Among 10 sheets that contain iodine, one with an electron affinity of 4.44 eV within 0.06 eV is sought. LDA calculations in GPAW treat one candidate at a time. All crystal structures are those relaxed with PBE+D3(BJ) before the present runs. Earlier calculations provide the band gap for all candidates, as shown here.

| candidate | form | band gap (eV) |
|---|---|---|
| TeI | single layer | 0.6 |
| MgHgI4 | 2 layers | 1.7 |
| NbI2O | 2 layers | 0.6 |
| BiSbI6 | 2 layers | 2.0 |
| CdPbI4 | single layer | 2.3 |
| CdI2 | 2 layers | 2.3 |
| MgI2 | 3 layers | 3.6 |
| YBiI6 | single layer | 3.0 |
| PbI2 | 2 layers | 2.3 |
| YIO | 2 layers | 3.3 |

Earlier results for sheets that contain iodine show that those with a larger band gap mostly have a smaller electron affinity. This trend guides the choice of candidates, and it applies only to sheets that contain iodine.

The search begins with CdI2, whose electron affinity comes out at 4.00 eV. The result falls short of the target. Next is MgHgI4, whose band gap is smaller at 1.7 eV, and it gives 4.45 eV. This crystal is the one that was looked for. No further candidates are checked.